### Mn2AsP2 (P6_3/mmc): tuning the volume per atom through the biaxial strain in the (11-20) plane

Calculations with rev-vdW-DF2 in VASP are used to find a biaxial strain in the (11-20) plane for Mn2AsP2 (P6_3/mmc). At that setting, the volume per atom should equal 13.295 Å³ within 0.020 Å³. Only the settings 0, +0.75, +1.5 and +2.25 % can be computed. Values between them are not available.

The search starts at +1.5 %, which gives 13.158 Å³. So far the result is too low. It is known that stretching a crystal usually gives it more volume. The search therefore moves to +2.25 %. The value there is 13.296 Å³. This lies within the tolerance of the target, so the search ends. By interpolation, the setting for exactly 13.295 Å³ is about +2.245 %.